The question here is which of 9 crystals of space group I4/mcm that contain fluorine has a minimum direct gap of 9.1 eV, to within 0.1 eV. I calculated the minimum direct gap of the candidates one after another with HSE06@PBE, using GPAW 26.7.0. The structures used here had been relaxed with PBE in advance. The following table lists the mean atomic mass, already known for every candidate.

```
candidate,mean atomic mass (u)
BaPdF4,53.3
KTlF4,53.2
KAuF4,52.0
KInF4,38.3
CsPbF3,79.4
KHF2,19.5
KGaF4,30.8
AgAuF4,63.5
NaAuF4,49.3
```

For crystals of space group I4/mcm that contain fluorine, previous results indicate that the minimum direct gap is mostly smaller when the mean atomic mass is higher. This guided my selection.

1. My first calculation was for KGaF4, giving 6.9 eV.
2. This is too low, so I turned to a crystal with a lower mean atomic mass: KHF2, whose mean atomic mass is 19.5 u. It gave 9.1 eV.

This agrees with 9.1 eV within the tolerance, so no further candidates needed to be examined.